Which of 12 crystals of three elements has a minimum direct gap of 1.85 eV, within 0.20 eV? We calculated the minimum direct gap for one candidate at a time with RPBE in GPAW 26.7.0. The crystal structures had been relaxed beforehand with PBE. For all candidates the mean atomic mass is already available:

```
candidate         structure  mean atomic mass (u)
ZrHfO4                 Pmmn                 55.62
Si3SnO8                  C2                 27.58
CsCd4As3             P4/mmm                100.91
ScGaN2                  R3m                 35.67
SrSnO3     cubic perovskite                 50.87
SiCO4                C222_1                 17.35
Si4Ge5Sn               Imm2                 59.42
ZnCdTe2                 R3m                108.25
Zr3PtS8                R-3m                 60.44
PtSn3S8                R-3m                 67.31
TaBiO4                P-4m2                 75.65
SiGeO4                 P6_3                 27.45
```

The choice is guided by earlier results for crystals of three elements: in these, a higher mean atomic mass usually comes with a smaller minimum direct gap.

We began with TaBiO4, which gives 1.46 eV.

Since the value falls short, we chose PtSn3S8, with a lower mean atomic mass of 67.31 u, and obtained 1.20 eV.

For PtSn3S8 the value went the wrong way despite the rule of thumb, which shows that the mean atomic mass does not decide everything. We carried on. Since the value falls short, we chose Si4Ge5Sn, with a lower mean atomic mass of 59.42 u, and obtained 0.40 eV.

Si4Ge5Sn does not follow the rule of thumb: its result lies further from the target, so the mean atomic mass alone is not enough. We continued. Since the value falls short, we chose ScGaN2, with a lower mean atomic mass of 35.67 u, and obtained 2.24 eV.

The last two results, taken on a straight line, point to a mean atomic mass near 40.70 u. Next is SrSnO3, closest at 50.87 u. It gives 1.89 eV.

So this is the one, and the search is complete after five runs.